This search covers 14 crystals of space group P-43m that contain nitrogen. The target is a maximum zone-centre phonon frequency without LO shift of 1138.15 cm⁻¹, within 20.00 cm⁻¹. PET-OMat-S calculations in UPET are run for one candidate at a time. Earlier calculations give the bulk modulus for every candidate. The following table lists them.

```json
[
  {"candidate": "Mn4SnN4", "bulk modulus (GPa)": 108.5},
  {"candidate": "Al3InN4", "bulk modulus (GPa)": 172.5},
  {"candidate": "Mg4MoN4", "bulk modulus (GPa)": 129.4},
  {"candidate": "Mg4MnN4", "bulk modulus (GPa)": 113.6},
  {"candidate": "B4PN3", "bulk modulus (GPa)": 281.0},
  {"candidate": "GaAl3N4", "bulk modulus (GPa)": 186.0},
  {"candidate": "Mg4VN4", "bulk modulus (GPa)": 126.2},
  {"candidate": "Y3GaN4", "bulk modulus (GPa)": 109.8},
  {"candidate": "Cu4SnN4", "bulk modulus (GPa)": 141.5},
  {"candidate": "Al4PN3", "bulk modulus (GPa)": 154.7},
  {"candidate": "Mg4OsN4", "bulk modulus (GPa)": 127.7},
  {"candidate": "Co4OsN4", "bulk modulus (GPa)": 245.9},
  {"candidate": "InB3N4", "bulk modulus (GPa)": 254.0},
  {"candidate": "Sc3GaN4", "bulk modulus (GPa)": 143.8}
]
```

Within crystals of space group P-43m that contain nitrogen, the bulk moduli and maximum zone-centre phonon frequencies without LO shift from earlier results mostly rise together. A higher bulk modulus thus points to a higher maximum zone-centre phonon frequency without LO shift. This guides which candidate is tried next.

1. Candidate one is Mg4VN4. Its calculated maximum zone-centre phonon frequency without LO shift is 590.91 cm⁻¹.
2. The result falls short of the target. So we choose InB3N4, whose bulk modulus is higher at 254.0 GPa. Its result is 951.56 cm⁻¹.
3. Too low, so we move to a higher bulk modulus. The candidate is B4PN3, at 281.0 GPa. The calculation yields 1127.09 cm⁻¹.

This crystal fulfils the target of 1138.15 cm⁻¹. The search is complete.